Our aim is to find the biaxial strain in the (100) plane at which SiGeSnSe6 (P2) has a band gap of 0.198 eV, within 0.006 eV. To this end we carry out a series of PBEsol+D3(BJ) calculations in GPAW. The starting point for these calculations was a set of structures already relaxed with PBEsol. Here the choice is limited: a run can be performed at -0.8, 0, +0.8 and +1.6 %, and at no other setting.

We begin at 0 %, where the calculation yields 0.232 eV.

The value is above the target, but from one run alone we cannot tell in which direction to go. A second run at -0.8 % gives 0.267 eV.

By a linear estimate from the last two runs, the target should lie at about +0.78 %. The run at +0.8 %, the nearest setting available, gives 0.195 eV.

This meets the target of 0.198 eV within the tolerance, which brings the search to an end.